The aim was to find the share of Co replaced by Mn at which FeCo (CsCl type) attained a lattice parameter c of 4.8415 Å within 0.0010 Å. Calculations were performed with PBEsol in VASP. Only the settings 0, 33.3, 66.7 and 100 % were available for the calculations.

The search began at 0 %, which gave 4.8443 Å. With the first result too high at an end of the available range, all remaining candidates lay on a single side. 33.3 % was tried next and gave 4.8418 Å. The result was accordingly accepted as matching the target of 4.8415 Å, and the search was stopped.